**Screening crystals that contain magnesium for a target band gap**

Sought is the one among 13 crystals that contain magnesium whose band gap equals 0.962 eV within 0.090 eV. Each candidate is calculated in turn with optB88-vdW using VASP. Geometries come from an earlier relaxation with r2SCAN.

The mean atomic mass, already known, is listed for each candidate below.

```
candidate    structure  mean atomic mass (u)
MgCd4Te3Se2        R3m                 101.5
Mg2CdWO6          Imm2                  44.1
MgHg3O4           Cmmm                  86.3
Mg2PbSe2S       Cmc2_1                  74.3
MgZn2Te3        Cmc2_1                  89.6
Mg2VO3            Immm                  24.6
MgAlAu2       P6_3/mmc                 111.3
MgCdGeSnO6          R3                  42.4
Mg2Cd3Te5          R3m                 102.4
CaMgC2O6           R-3                  18.4
Mg2CdWSe6         Imm2                  81.9
MgZn2O3         Cmc2_1                  33.8
MgHg4Te5         I-4m2                 146.5
```

Among crystals that contain magnesium, a higher mean atomic mass has mostly gone with a smaller band gap in earlier results, and the search uses this as a guide.

The first candidate is Mg2PbSe2S, with a band gap of 2.152 eV.

The next candidate, Mg2Cd3Te5, has a higher mean atomic mass (102.4 u), as the last result was too high. It gives 0.976 eV.

That is close enough to 0.962 eV, so the search stops after two runs.